# Finding the biaxial strain in the (001) plane that gives TiO2 (Pbca) a chosen volume per atom

The biaxial strain in the (001) plane is varied until the volume per atom of TiO2 (Pbca) comes to 10.22 Å³, within 0.03 Å³. The runs use rigid-ion Morse in LAMMPS. The available settings are -4.5, -3, -1.5 and 0 %, and no others can be run.

Starting at 0 %, the calculation gives 10.81 Å³. So far the result is too high. It is known that stretching a crystal usually gives it more volume. This points to -3 % as the next setting, which gives 10.42 Å³. A straight line through the last two points crosses the target at about -4.5 %. Of the available settings, -4.5 % is nearest. It gives 10.23 Å³. That lies within the tolerance around the target of 10.22 Å³. The search stops here.